# Picking out one of the crystals that contain zinc with a given effective electron mass

Among 14 crystals that contain zinc, which one has an effective electron mass of 0.27 mₑ, within 0.01 mₑ? We calculate the effective electron mass one candidate at a time with PBE+D3 in SIESTA. All crystal structures had been relaxed with PBEsol before these calculations were run. From earlier calculations we already know the minimum direct gap of each candidate, which is listed here:

```
candidate	minimum direct gap (eV)
Mg5ZnO6 (C2/m)	3.76
Zn5SeS4 (R3m)	1.97
MgZn4S5 (R3m)	2.58
MgZn3HgS5 (R3m)	1.21
Zn4TeSeS2 (P3m1)	0.68
MgZnO2 (P3m1)	1.77
ZnCdSi2O6 (Cm)	1.41
ZnSiO3 (Cm)	1.13
Li2ZnGeO4 (C2/m)	2.90
ZnHgSnS4 (I-4)	1.51
MgZn2CdO4 (P3m1)	0.64
Mg2ZnCdO4 (P-4m2)	1.47
MgZnHg2S4 (P3m1)	0.47
MgZn2Cd2Te5 (Imm2)	1.31
```

We lean on earlier results for crystals that contain zinc here, which show that those with a larger minimum direct gap mostly also have a larger effective electron mass.

Beginning with Mg2ZnCdO4, we get an effective electron mass of 0.25 mₑ. Since that is too low, MgZnO2, with a larger minimum direct gap of 1.77 eV, is next. Result: 0.27 mₑ. So this is the crystal we were looking for.